Adjusting strain along [010] under uniaxial stress to reach a chosen uniaxial stress in CuAuSn2 (Pnnm)

Goal: a uniaxial stress of −1.318 GPa (tolerance 0.100 GPa) for CuAuSn2 (Pnnm), by adjusting the strain along [010] under uniaxial stress. Method: PBE in VASP 6.6.1. The available settings are limited to -2, -1, +1 and +2 %, and I have no runs at any other value.

At +1 %, the first result was 0.403 GPa. So far the result is too high. It is known that more stretching needs more tensile stress. On that basis I continued with −2 %, which gave −1.253 GPa. The result lies within the tolerance of the target, so no further runs are needed.